Finding the biaxial strain in the (100) plane that gives Y2GaInN4 (P-42m) the strain normal to the plane we want

Our goal here is a strain normal to the plane of −0.960 % for Y2GaInN4 (P-42m), within 0.200 %. We vary the biaxial strain in the (100) plane and calculate each setting with PBE in Quantum ESPRESSO. We can only run calculations at -1.5, -0.75, +0.75 and +1.5 %, so those are the settings we have to work with.

Running first at −0.75 %, we get 1.021 %. Right now we are too high. Here the physics helps: a crystal that is stretched in a plane usually gets thinner across it. That points us to +0.75 %, which gives −1.068 %. We now hit −0.960 % within the tolerance, which finishes the search after two runs.